For SiGe (zinc blende), the question is which pressure gives a mean nearest-neighbour distance of 2.3654 Å within 0.0020 Å. Each run is a Tersoff calculation in LAMMPS 22 Jul 2025. Calculations are available only at 0, 1, 2, 3 and 4 GPa.

At 0 GPa, the starting point, the result is 2.3996 Å.
The value so far is too high. Since pressure usually brings the atoms closer together, the next run uses 1 GPa, which gives 2.3905 Å.
A straight line through the last two runs reaches the target at about 3.8 GPa. The nearest available setting, 4 GPa, gives 2.3660 Å.
With this run the target of 2.3654 Å is reached within the tolerance, after three runs in all.